We search 10 crystals of space group Fm-3m for one with an elastic constant C11 of 164.34 GPa, within 10.00 GPa, and calculate the elastic constant C11 with MACE-MPA-0 in MACE for one candidate at a time. The candidates and their mean nearest-neighbour distances, known from earlier calculations, appear in the table.

| candidate | mean nearest-neighbour distance (Å) |
|---|---|
| K2TaNbO6 | 2.185 |
| Cs2TaNbO6 | 2.248 |
| La2CrNiO6 | 2.087 |
| TiTaPb2O6 | 2.189 |
| Cs2KScH6 | 2.343 |
| Ca2SbPO6 | 1.996 |
| FeCu7 | 2.578 |
| Rb2TaNbO6 | 2.208 |
| Li3In | 2.900 |
| K2TaSbO6 | 2.176 |

The choice follows a trend from earlier results for crystals of space group Fm-3m: where the mean nearest-neighbour distance is larger, the elastic constant C11 is mostly lower.

1. Our first calculation, for K2TaNbO6, yields an elastic constant C11 of 356.83 GPa.
2. The last value lies above the target, so the next candidate needs a larger mean nearest-neighbour distance. We choose FeCu7 (2.578 Å), which gives 158.67 GPa.

This is the crystal in question, and the search ends after two runs.